# How to find the biaxial strain in the (10-10) plane that gives CaPtB2O6 (R-3) a wanted density

Using PBE in VASP, we calculate the density of CaPtB2O6 (R-3) at several settings of the biaxial strain in the (10-10) plane, looking for the one that gives 5.307 g/cm³ within 0.005 g/cm³. Runs are available at 0, +0.5, +1 and +1.5 % and at no other settings.

Starting at 0 %, the calculation returns 5.337 g/cm³. The result is too high, and stretching a crystal usually lowers its density. Following that, we choose +0.5 % for the next run and obtain 5.304 g/cm³. That is within the tolerance, and no further runs are needed. Interpolated between the runs, the setting for exactly 5.307 g/cm³ is about +0.455 %.